Tuning the lattice parameter c of SrHfAl2O6 (R32) by pressure

Target: lattice parameter c of 13.058 Å for SrHfAl2O6 (R32), within 0.008 Å. Setting to vary: pressure. Calculations with RPBE in VASP. Settings are limited to 0, 1.5, 3 and 4.5 GPa. Other values cannot be run.

Run 1, at 1.5 GPa, gives 12.998 Å.
0 GPa is next, because pressure usually shortens the lattice parameters and the value so far is too low. It gives 13.053 Å.
The result is within the tolerance. The search is finished after two runs.